At which biaxial strain in the (001) plane does the mean nearest-neighbour distance of SiO2 (P1) reach 1.593 Å, within 0.001 Å? We answer this with Vashishta calculations in LAMMPS. The choice is restricted to the settings -3.6, -2.4, -1.2 and 0 %, since runs are possible at these values only.

Our first run is at -3.6 % and gives 1.577 Å. So far the value is too low. Since stretching a crystal usually moves its atoms apart, the next run moves to the side that this points to, with -2.4 %, and gives 1.582 Å. A straight line through the last two runs reaches the target at about +0.2 %. The nearest available setting is 0 %, which gives 1.593 Å. This meets the tolerance, and the search ends here, having taken three runs in total.